Finding the biaxial strain in the (0001) plane at which LaAl2BiO6 (R32) reaches a chosen minimum direct gap

The question is at which biaxial strain in the (0001) plane the minimum direct gap of LaAl2BiO6 (R32) reaches 2.52 eV, to within 0.01 eV. We answer it by calculation with PBEsol in VASP. It is worth stating the constraint explicitly: the only settings available for runs are 0, +1, +2 and +3 %.

The first calculation is done at 0 %. It gives 2.81 eV. With the first run at one end of the range and its value too high, there is only one direction left to search. +1 % comes next and yields 2.71 eV.

A linear estimate from the last two runs puts the target at roughly +2.9 %. The nearest setting is +3 %, which gives 2.52 eV. This is within the tolerance, and the search is complete after three runs.